**Locating the biaxial strain in the (001) plane at which Pb4Te2SeS (Pmm2) attains a given minimum direct gap**

The aim of this series is to determine at which biaxial strain in the (001) plane the minimum direct gap of Pb4Te2SeS (Pmm2) reaches 0.774 eV, within 0.008 eV. Calculations with r2SCAN in the unnamed code are used to answer this. The geometries were not relaxed in the present calculations. They had been relaxed earlier with PBE. The available settings are limited to -1.6, -0.8, 0, +0.8 and +1.6 %, and calculations at intermediate values are not possible.

The initial run was made at 0 % and produced 0.737 eV. As the value is too low and the direction of the dependence is not yet known, a second run followed at -1.6 %, with the result 0.613 eV. A linear estimate from the last two results places the target at about +0.48 %. The run was made at +0.8 %, the closest setting available, and yielded 0.771 eV. This lies within the tolerance of the target, and the search is concluded after three runs.